Using HSE06@PBE in GPAW 26.7.0, we searched for the pressure at which the minimum direct gap of NaMgAs (P4/nmm) equalled 1.87 eV within 0.01 eV. Before these calculations, the crystal structures had been relaxed with PBEsol. Calculations were limited to the settings 0, 0.5, 1 and 2 GPa.

The search started with a run at 0 GPa, which gave 1.75 eV. With the first run at the end of the available range and its result too low, every remaining candidate lay on one side. We took 0.5 GPa next and obtained 1.81 eV. Drawing a straight line through the last two results, we estimated the target at about 1.00 GPa. We ran at 1 GPa, the nearest available setting, and obtained 1.87 eV. This was within the tolerance of the target, and the search ended after three runs.